# Ga2In2TeSe3 (Cm): tuning the mean nearest-neighbour distance through the biaxial strain in the (100) plane

We seek the biaxial strain in the (100) plane at which Ga2In2TeSe3 (Cm) has a mean nearest-neighbour distance of 2.5485 Å. A deviation of 0.0010 Å is accepted. The mean nearest-neighbour distance is calculated with LDA, using SIESTA 5.4.2. Calculations are available only at the following settings: 0, +1, +2 and +3 %.

A first calculation at 0 % yields 2.5340 Å.

So far the result is too low. It is known that stretching a crystal usually moves its atoms apart. The search therefore moves to +2 %. The value there is 2.5479 Å.

This lies within the tolerance of the target, so the search ends.